**A target ionisation energy among films with (001) faces**

Which of 9 films with (001) faces has an ionisation energy of 7.357 eV, within 0.090 eV? The ionisation energy is calculated with r2SCAN in VASP for one candidate at a time. The structures were taken from an earlier relaxation with PBEsol. Earlier calculations give the band gap of each candidate, listed in the following table.

| candidate | crystal structure | film | band gap (eV) |
|---|---|---|---|
| TaNO(001) | P2_1/c | 10.2 Å | 2.140 |
| ZrGeSO3(001) | – | 10 Å, S at the surface | 1.503 |
| ZrO2(001) | P2_1/c | 5.2 Å | 4.424 |
| NbInO4(001) | P2/c | 10.3 Å | 3.179 |
| Si3Ge2(001) | C2/m | 10.6 Å, H-capped | 1.477 |
| Ge3Sn(001) | C2/m | 7.2 Å, H-capped | 1.329 |
| NaBr(001) | rock salt | 8.9 Å | 5.133 |
| GeO2(001) | – | 7 Å, Ge at the surface | 1.134 |
| Mg4Sb2O(001) | I4/mmm | 21.6 Å | 0.147 |

Earlier results for films with (001) faces show that those with a larger band gap mostly have a higher ionisation energy. This guides the choice of candidates. For Ge3Sn(001), the first candidate, the calculation gives 5.040 eV. Because the result is too low, ZrO2(001) is calculated next. Its band gap of 4.424 eV is larger, and it yields 7.407 eV. With a value of 7.407 eV, ZrO2(001) meets the target of 7.357 eV. The search took two runs.